# Search for a target minimum optical phonon frequency among crystals that contain gallium

Calculations with PBEsol in the unnamed code are used to find, among 11 crystals that contain gallium, one whose minimum optical phonon frequency equals 89.7 cm⁻¹ within 3.0 cm⁻¹. One candidate is calculated at a time.

Each candidate's volume per atom has already been calculated. The values are given in the table below.

```
candidate,volume per atom (Å³)
GaAlAs2 (P-4m2),22.762
Y2ScGaN4 (Cm),12.567
GaCl2 (Pnna),26.504
Ga3In2Sb5 (R3m),30.961
GaCuO2 (P6_3/mmc),10.896
Ga2O3 (P6_3/mmc),10.259
Sc3GaO (Pm-3m),15.918
AlGaInAs3 (Cm),24.406
Ga5AsP3N (Imm2),18.528
AlGa5Sb6 (P3m1),28.639
ThGa2 (I4_1/amd),21.561
```

Among crystals that contain gallium, a larger volume per atom has mostly gone with a lower minimum optical phonon frequency in earlier results, and the search uses this as a guide.

Ga5AsP3N is taken first. Its minimum optical phonon frequency comes out as 65.2 cm⁻¹. Since the result is below target, Y2ScGaN4 is chosen for its smaller volume per atom of 12.567 Å³. It gives 65.7 cm⁻¹. This result is too low. A crystal with a smaller volume per atom is therefore next. This is Ga2O3, with a volume per atom of 10.259 Å³. It gives 91.4 cm⁻¹. The result is close enough to 89.7 cm⁻¹, so this is the crystal that was looked for. The search took three runs.